I look for the strain along [0001] under uniaxial stress that gives ZrMoN2 (P-3m1) a density of 8.153 g/cm³, within 0.007 g/cm³. Method: PBEsol, run in VASP 6.6.1. I have no settings other than -2, -1, 0, +1 and +2 % to work with.

I begin with -2 % and get 8.297 g/cm³. The value so far is too high. Since stretching a crystal usually lowers its density, I moved to -1 %, which gave 8.266 g/cm³.

The last two points, joined by a straight line, put the target near +2.6 %. Closest available: +2 %. It gives 8.152 g/cm³. This is close enough to 8.153 g/cm³. The search ends after three runs.